**Selecting from films with (110) faces by electron affinity**

Here we search 12 films with (110) faces for an electron affinity of 4.5 eV within 0.1 eV. We run LAK calculations in VASP, one candidate after the other. The crystal structures were relaxed beforehand with a different method, PBE.

The following table gives the band gap for each candidate, as obtained in earlier calculations.

| candidate | crystal structure | film | band gap (eV) |
|---|---|---|---|
| GaN(110) | zinc blende | 6.4 Å | 1.92 |
| NaLaO2(110) | I4_1/amd | 10.2 Å | 2.25 |
| SrTe(110) | rock salt | 11.9 Å | 1.79 |
| NaCl(110) | – | 8 Å, Na at the surface | 5.06 |
| KNaCl2(110) | – | 8 Å, K at the surface | 5.13 |
| CdSe(110) | zinc blende | 8.8 Å | 1.89 |
| AlAs(110) | zinc blende | 10.1 Å | 1.40 |
| Ga3In2N5(110) | – | 8 Å, In at the surface | 0.36 |
| YScInN3(110) | – | 10 Å, Y at the surface | 1.18 |
| InAgSe2(110) | I-42d | 6.6 Å | 1.77 |
| LaYSc2In2N6(110) | – | 10 Å, La at the surface | 0.82 |
| LiSi2N3(110) | Cmc2_1 | 13.8 Å | 4.33 |

Earlier results for films with (110) faces show that those with a larger band gap mostly have a smaller electron affinity. We use this to guide the choice. For InAgSe2(110), our first candidate, the calculation gives 4.2 eV. Since we are below the target, we move to a smaller band gap. The candidate is AlAs(110) (1.40 eV), and it gives 4.3 eV. A straight line through the last two results puts the target at a band gap of about 0.66 eV. Of the candidates left, LaYSc2In2N6(110) comes nearest, with 0.82 eV, and it gives 2.2 eV. With LaYSc2In2N6(110), the result moved away from the target although the band gap pointed the other way. We take this into account and go on. To bring the result up, we pick a crystal with a smaller band gap, namely Ga3In2N5(110) at 0.36 eV. The calculation gives 4.5 eV. That is within the tolerance, so this crystal is the one we wanted.